## Finding the right share of In replaced by Al for a chosen longitudinal speed of sound in In4Sb3As (P-43m)

At which share of In replaced by Al does the longitudinal speed of sound of In4Sb3As (P-43m) reach 4.786 km/s, within 0.060 km/s? Calculations with MACE-MPA-0 in MACE can answer this. Runs were possible at a fixed set of settings only. These were 0, 25, 50, 75 and 100 %.

A first calculation at 0 % gives 3.513 km/s. A value that is too low at an end of the range leaves just one direction to go. So the search moves to 25 %. This run gives 3.719 km/s. Right direction, too small a step. At 50 %, further on, the result is 3.986 km/s.

We keep going the same way, to 75 %. That gives 4.306 km/s. The change helped but fell short. A run further along, at 100 %, gives 4.747 km/s. The target is reached, and the search ends after five runs.

All of these runs are collected in the table below. They appear in the order they were made.

```
share replaced (%),longitudinal speed of sound (km/s)
0,3.513
25,3.719
50,3.986
75,4.306
100,4.747
```